The aim is to find the biaxial strain in the (001) plane at which Li2AlGaO4 (C2/m) has a minimum direct gap of 4.88 eV (tolerance 0.01 eV). Calculations were run with PBE+D3 in CP2K. The available settings are limited to -1, 0, +1 and +2 %.

Starting at −1 %, the value obtained is 4.93 eV. The first run used a setting at one end of the available range, and its value was too high. Only settings on one side therefore remain, and the next is +1 %, which gives 4.78 eV. The last two runs, joined by a straight line, point to about −0.3 %. Taking the nearest available setting, 0 %, gives 4.88 eV. This meets the target within the tolerance, and the search finished after three runs.